### Screening of crystals that contain gallium for a target band gap

Using CP2K 2026.2 and PBE+D4, the band gap of 12 crystals that contain gallium is calculated one candidate at a time until a value of 0.25 eV within 0.05 eV is found. The table below lists the formation energy of each candidate, taken from earlier calculations.

| candidate | structure | formation energy (eV/atom) |
|---|---|---|
| Al3GaAs3P | Amm2 | −0.439 |
| AlGa2As2N | I-4m2 | −0.210 |
| Ga6Sb3AsP2 | Pmm2 | −0.188 |
| Al2GaSb2As | P3m1 | −0.151 |
| AlGaTeSe | P3m1 | −0.484 |
| GaAs | zinc blende | −0.307 |
| LuGaO3 | Cm | −2.548 |
| GaInSbAs | Pm | −0.125 |
| GaIn2As2N | I-4m2 | −0.041 |
| Al4GaSb5 | Imm2 | −0.103 |
| GaBAs2 | R3m | 0.055 |
| AlGa7As7P | Cm | −0.325 |

Among crystals that contain gallium, a higher formation energy has mostly gone with a smaller band gap in earlier results. The choice of candidate is guided by this. The first candidate is Al4GaSb5, with a calculated band gap of 0.97 eV. With the result too high, GaBAs2 is calculated next, as its formation energy of 0.055 eV/atom is higher. The value obtained is 0.27 eV. The target of 0.25 eV is met, so this is the crystal that was looked for.